It is asked which of 12 crystals of three elements has a density of 10.25 g/cm³, within 0.20 g/cm³. The density is calculated with MS-PBEl in VASP 6.6.1 for one candidate at a time.

For all candidates the mean atomic mass is known in advance. The values are given in the following table.

| candidate | mean atomic mass (u) |
|---|---|
| ZrTiO4 (I-4m2) | 33.85 |
| Zr2AlSi2 (Immm) | 53.12 |
| LiYO2 (P6_3/mmc) | 31.96 |
| TiNbAl4 (Amm2) | 41.45 |
| TaNb3B4 (Pm-3m) | 62.86 |
| Hf2GaC (R-3m) | 109.68 |
| Nb2CoSi2 (Immm) | 60.18 |
| CoNiO2 (R-3m) | 37.41 |
| Zr3SnO8 (I-42m) | 43.36 |
| Hf2GeN4 (I-42d) | 69.38 |
| HfGe2N4 (I-42d) | 54.25 |
| SrBi2O6 (P-31m) | 66.84 |

The choice is guided by a trend seen in earlier results for crystals of three elements: among them, a higher mean atomic mass mostly goes with a higher density.

A value of 4.29 g/cm³ results for TiNbAl4, the first candidate.

To raise the result, a crystal with a higher mean atomic mass is required, and Hf2GaC, with 109.68 u, is selected. It gives 11.36 g/cm³.

Since the value exceeds the target, a candidate with a lower mean atomic mass is chosen, namely Hf2GeN4 (69.38 u). The calculation yields 9.05 g/cm³.

The search closes without a crystal being identified. From the values computed so far and from the guiding rule, a mean atomic mass between 69.38 u and 109.68 u is indicated for the sought crystal. No candidate that remains untried lies within this range. The nearest value, 11.36 g/cm³, was found for Hf2GaC.